**Tuning the change in volume per atom of ZrHfPb2O6 (P4/mmm) through the pressure**

Target: a change in volume per atom of -5.324 % for ZrHfPb2O6 (P4/mmm), within 0.300 %. The pressure is varied in LDA runs with VASP 6.6.1. The only available settings are 4, 8, 12 and 16 GPa.

The first run, at 8 GPa, gives -3.844 %.

This is above the target. With a single run the direction is unclear, so 12 GPa is tried next: -5.501 %.

The target, -5.324 %, is reached within tolerance, so the search ends here after two runs.